Finding the biaxial strain in the (001) plane that gives Al2CdSe4 (I-4) the wanted band gap

Goal: find the biaxial strain in the (001) plane at which Al2CdSe4 (I-4) has a band gap of 2.57 eV, give or take 0.01 eV. Method: r2SCAN in GPAW. The settings we could run are -0.8, 0, +0.8 and +1.6 %. Nothing in between was computed.

First run at 0 %: 2.65 eV. The value is above the target, but one run says nothing about the slope. A second run at -0.8 % gives 2.69 eV. Drawing a straight line through the last two results puts the target near +1.60 %. I ran the nearest setting, +1.6 %, and got 2.53 eV. A straight line through the last two runs reaches the target at about +1.00 %. The nearest available setting is +0.8 %, which gives 2.59 eV. The target of 2.57 eV lies between the results for +0.8 % and +1.6 %, which are neighbouring settings, but neither result is within the tolerance. The closest is +0.8 %, with 2.59 eV. A straight line between the two results reaches the target at about +1.07 %.